This record covers a search among 8 crystals of space group P-42_1m for an elastic constant C13 of 88 GPa within 3 GPa. The elastic constant C13 of each candidate was calculated individually, using r2SCAN in the unnamed code. Previously calculated mean nearest-neighbour distances of the candidates are listed below.

```
candidate,mean nearest-neighbour distance (Å)
TiRuO4,1.93
La2Si3N4O3,1.81
SnSiO4,1.83
AlGaTeO6,1.91
GeSnO4,1.92
Lu2Si3N4O3,1.78
HfGeO4,1.93
HfSnO4,2.07
```

The choice was guided by earlier results for crystals of space group P-42_1m, among which a larger mean nearest-neighbour distance mostly went with a higher elastic constant C13.

A first calculation for TiRuO4 returned 211 GPa. The value was above the target. Lu2Si3N4O3 followed, with a smaller mean nearest-neighbour distance of 1.78 Å, and yielded 86 GPa. The result met the target of 88 GPa within the tolerance, so this was the crystal being sought.